The band gap of crystals of three elements: locating a target value

The task is to find, among 12 crystals of three elements, a crystal whose band gap is 0.8 eV. A deviation of 0.1 eV is allowed. The calculations use LDA in Quantum ESPRESSO, one crystal after another. The atomic positions and cells had already been relaxed with PBEsol.

Each candidate comes with a known mean atomic mass, shown in the table.

| candidate | structure | mean atomic mass (u) |
|---|---|---|
| Al4CuRh | I422 | 46 |
| Mn4Se3S | P-43m | 61 |
| YNbO4 | P2_1 | 41 |
| TiWN2 | R-3m | 65 |
| Ti2NbN3 | I4/mmm | 38 |
| SnSiO4 | Cmmm | 35 |
| ScInN2 | R-3m | 47 |
| Al3InO6 | R3 | 29 |
| Sr2ZnN2 | I4/mmm | 54 |
| CoPt2Si6 | P-3m1 | 69 |
| ZnAl2O4 | spinel | 26 |
| KSbO3 | R-3 | 42 |

What do earlier results tell us? For crystals of three elements, the band gap is mostly smaller when the mean atomic mass is higher. We pick candidates with this in mind.

For CoPt2Si6, the first candidate, we get 0.0 eV. The value is below the target. The next candidate should have a lower mean atomic mass. We take Mn4Se3S, whose mean atomic mass is 61 u. The result is 0.0 eV. We are too low. A crystal with a lower mean atomic mass should help. Sr2ZnN2 has 54 u and gives 0.8 eV. This is the crystal sought. We found it after three runs.